The aim here is to find the strain along [0001] under uniaxial stress at which TaMo2N3 (P-6m2) has a volume per atom of 10.27 Å³, to within 0.01 Å³. The runs were done with PET-OMat-S in UPET. Calculations are available only at the following settings: -2, -1, 0, +1 and +2 %.

A first calculation at 0 % yields 10.34 Å³. The value so far is too high. Since stretching a crystal usually gives it more volume, the next setting to try is -2 %, which gives 10.27 Å³. This is within the tolerance of the target, so the search stops here after two runs.